# Selecting a crystal from crystals that contain lutetium by its band gap

This part of the report searches 11 crystals that contain lutetium for one with a band gap of 0.895 eV, within 0.100 eV, and the band gap of each candidate is calculated in turn with PBE in VASP. The formation energy of each candidate is already known from earlier calculations and is listed in the table below.

| candidate | structure | formation energy (eV/atom) |
|---|---|---|
| LuTlTeSe | R3m | −1.170 |
| Lu4PN3 | Pm-3m | −1.493 |
| NaLuTi2O6 | Amm2 | −2.982 |
| LuYBiP | R3m | −1.183 |
| PrLuSn6 | P4/mmm | −0.467 |
| Lu3CuTe2S3 | P-62m | −1.069 |
| LuGaAg2O4 | P-1 | −1.764 |
| LaLuO3 | R-3c | −3.544 |
| Lu2Y2S5O | C2 | −2.227 |
| Lu6TaNbO14 | C2/m | −3.406 |
| LaLu2FeO6 | Amm2 | −2.860 |

For crystals that contain lutetium, earlier results indicate that a higher formation energy usually goes together with a smaller band gap. This helped in deciding which candidate to try.

Starting with PrLuSn6, the band gap comes out as 0.000 eV. The value is below the target, so the search moves to a candidate with a lower formation energy. This is LuTlTeSe, whose formation energy is −1.170 eV/atom, and it gives 0.922 eV. This is close enough to the target of 0.895 eV, so this crystal is the one that was sought, found after two runs.